Control of the pressure of ZnSnAs2 (chalcopyrite) by uniaxial strain along z

The target is a pressure of -0.9 GPa ± 0.1 GPa for ZnSnAs2 (chalcopyrite). The required uniaxial strain along z is found from PBEsol runs in the unnamed code. The accessible settings are restricted to +0.75, +1.5, +2.25 and +3 %.

Starting at +3 % gives -1.7 GPa.

Because stretching a crystal lowers the pressure in it, a value that is too low points to +1.5 %. It gives -0.9 GPa.

With this result within tolerance, the search for -0.9 GPa ends.